The task is to find the biaxial strain in the (001) plane at which the density of Zr2Al (I4/mcm) reaches 5.71 g/cm³, within 0.01 g/cm³. PBEsol calculations in VASP 6.6.1 provide the answer. The available runs cover -0.8, 0, +0.8 and +1.6 % and no settings in between.

The first run, at 0 %, gives 5.68 g/cm³.

The current result is too low, and stretching a crystal usually lowers its density. The search therefore tries -0.8 % next and obtains 5.71 g/cm³. This is close enough to 5.71 g/cm³ to meet the tolerance, so no further runs follow.